The biaxial strain in the (0001) plane at which ScVC2 (R-3m) attains a given density

For ScVC2 (R-3m), the aim is a density of 4.721 g/cm³, within 0.010 g/cm³, by adjusting the biaxial strain in the (0001) plane. Each run is calculated with PET-MAD-S 1.6 in UPET. Runs could be performed at -0.75, 0, +0.75 and +1.5 % and at no other settings.

Starting at 0 %, the result is 4.745 g/cm³. It is known that stretching a crystal usually lowers its density. As the current value is too high, the next run uses +1.5 % and gives 4.637 g/cm³.

Since the target falls between the results at 0 % and +1.5 %, the next run is at +0.75 %, which gives 4.691 g/cm³. Between the neighbouring settings 0 % and +0.75 % the value passes through the target of 4.721 g/cm³, but neither result is within the tolerance. Of the two, 0 % comes closest, with 4.745 g/cm³. Interpolating linearly, the target would be reached near +0.33 %.